Using VASP 6.6.1 with PBE, we search for the share of Sc replaced by Y at which the density of ScN (rock salt) equals 4.442 g/cm³ within 0.090 g/cm³. Calculations can only be run at the following settings: 0, 25, 50, 75 and 100 %.

At 75 %, the first calculation gives 5.445 g/cm³.

This lies above the target, and one point alone does not tell us which way to move. At 25 % we obtain 4.680 g/cm³.

A straight line through the last two runs reaches the target at about 9 %. The nearest available setting is 0 %, which gives 4.247 g/cm³.

No available setting meets the target. The results for the neighbouring settings 0 % and 25 % bracket 4.442 g/cm³, yet both lie outside the tolerance. The best we can do is 0 %, which gives 4.247 g/cm³, and linear interpolation puts the target at roughly 11 %.